## Choosing the shear strain between [001] and [110] for a set mean nearest-neighbour distance in Ta (bcc)

At which shear strain between [001] and [110] does the mean nearest-neighbour distance of Ta (bcc) reach 2.83 Å, within 0.01 Å? Calculations with EAM in LAMMPS answer this. Results can be obtained at 0, +1.12, +2.25 and +3.38 % only.

The search begins at 0 %, which gives 2.86 Å.

The first run used an end setting. Its result is too high. So the remaining candidates all lie on one side. The run at +1.12 % comes next. It yields 2.85 Å.

A linear estimate from the last two runs puts the target at about +3.4 %. The closest setting on offer is +3.38 %. It gives 2.81 Å.

By a straight line through the last two results, the target lies at about +2.2 %. The nearest setting available is +2.25 %. There the result is 2.83 Å.

This meets the target of 2.83 Å. The search took four runs.